## Searching crystals that contain vanadium for a wanted density of states near the Fermi level

Among 14 crystals that contain vanadium, I searched for one with a density of states near the Fermi level of 1.38 states/eV per atom, to within 0.03 states/eV per atom, calculating candidates one by one with PBE in CP2K 2026.2. The mean atomic mass is already known for every candidate and is listed below.

```
candidate        mean atomic mass (u)
LuVMo2 (P2/m)                   104.5
V3Pt (Pm-3n)                     87.0
NbVSiC (P4/mmm)                  46.0
TaVH (Cm)                        77.6
VB (rock salt)                   30.9
VMn (CsCl type)                  52.9
Ta2V3CN4 (P3m1)                  58.3
ZrV2N3 (I4/mmm)                  39.2
Sr2VO4 (I4/mmm)                  41.5
VWN2 (Pmm2)                      65.7
TiTa2VC4 (C2/m)                  63.6
TiVGe4 (F222)                    64.9
VAlC2 (P3m1)                     25.5
TaVN2 (P4/mmm)                   65.0
```

In earlier results for crystals that contain vanadium, the mean atomic mass and the density of states near the Fermi level mostly rise together, with a higher mean atomic mass usually meaning a higher density of states near the Fermi level. This guides my choice. For ZrV2N3, the first candidate, I get 0.67 states/eV per atom. The value falls short, so the next candidate is V3Pt, with the higher mean atomic mass of 87.0 u. I get 1.37 states/eV per atom. That matches the target of 1.38 states/eV per atom, so the search ends here after two runs.